**Finding the pressure that gives Ta3NbS10 (P4mm) a chosen lattice parameter c**

Our goal: tune the pressure until the lattice parameter c of Ta3NbS10 (P4mm) comes to 11.177 Å, to within 0.040 Å. Each run is a PBE calculation done in Quantum ESPRESSO 7.5. Keep in mind that runs are possible only at 0, 1, 2 and 4 GPa, and at no other setting.

Starting at 0 GPa, we get 11.381 Å. The result is too high. It helps to recall that pressure usually shortens the lattice parameters. Following that, we try 2 GPa, which gives 10.999 Å. If we draw a straight line through the last two points, it hits the target near 1.1 GPa. So we run at 1 GPa, the closest available setting, and get 11.199 Å. That is within the tolerance, and the search stops after three runs.